Which of 10 films that contain caesium has an ionisation energy of 5.409 eV, within 0.080 eV? To find out, we calculate the ionisation energy with PBE in VASP 6.6.1 for one candidate after another. The structures used here are not relaxed with the same method. They were relaxed earlier with PBEsol. Earlier calculations provide the band gap for all candidates. They are collected here.

| candidate | crystal structure | film | band gap (eV) |
|---|---|---|---|
| Cs2HfCl6(111) | Fm-3m | 17.8 Å | 4.3 |
| CsBr(110) | CsCl type | 6.0 Å | 4.0 |
| CsBSe3(001) | P2_1/c | 11.8 Å | 1.6 |
| Cs2NaBr3(11-20) | P-3m1 | 9.5 Å | 3.9 |
| Cs3I2Br(100) | Cmmm | 15.7 Å | 3.4 |
| CsCl(110) | rock salt | 12.2 Å | 4.2 |
| CsI(001) | rock salt | 15.3 Å | 4.0 |
| Cs2TiCl6(111) | Fm-3m | 5.9 Å | 2.4 |
| Cs2BrCl(11-20) | R-3m | 7.5 Å | 3.7 |
| CsRbO2(100) | Imm2 | 8.4 Å | 0.9 |

Earlier results for films that contain caesium show that those with a larger band gap mostly have a higher ionisation energy. This guides the choice of the next candidate.

The first candidate is CsBr(110), whose ionisation energy comes out at 5.250 eV. Since the value falls short of the target, CsCl(110) was taken next because of its larger band gap of 4.2 eV. The result is 5.486 eV. So this is the crystal that was looked for, and no further candidates need to be checked.